We looked for the pressure that brings the lattice parameter c of YNbO4 (P-4m2) to 5.303 Å (tolerance 0.007 Å), calculating with PBEsol in ABINIT. Only 0, 3, 6 and 12 GPa can be used as settings for the runs.

The run at 0 GPa comes out at 5.345 Å. The value so far is too high. Since pressure usually shortens the lattice parameters, the next run uses 3 GPa, which gives 5.302 Å. This is close enough to 5.303 Å, and the search ends after two runs. For exactly 5.303 Å, interpolation between the runs suggests about 2.93 GPa.